To find the biaxial strain in the (0001) plane at which Zn2GaIn3O8 (R-3m) attains a density of 6.74 g/cm³, within 0.02 g/cm³, we performed a series of r2SCAN calculations with VASP. Since runs are possible only at -2.4, -1.2, 0, +1.2 and +2.4 %, the answer is restricted to these values.

At 0 %, the initial run gives 6.55 g/cm³. It is known that stretching a crystal usually lowers its density. As the current result was too low, this pointed to -1.2 % as the next setting, and the run there gave 6.65 g/cm³. A straight line through the last two results reaches the target at about -2.3 %. The nearest available setting is -2.4 %, which gives 6.75 g/cm³. The result is thus within the tolerance, and the search concluded after three runs in total.